At which biaxial strain in the (010) plane does the density of BaV2Cu3H2O10 (C2/m) come to 4.510 g/cm³, within 0.005 g/cm³? This is determined with PBE in SIESTA. Runs exist for -1, 0, +1 and +2 % and for no other setting.

We start at 0 %, which gives 4.548 g/cm³. Because stretching a crystal usually lowers its density, a value that is too high calls for +2 %. This gives 4.472 g/cm³. From a straight line through the last two results, the target lies at about +1.0 %. We run at +1 %, the nearest setting available, and obtain 4.511 g/cm³. The target of 4.510 g/cm³ is thus met within tolerance, after three runs.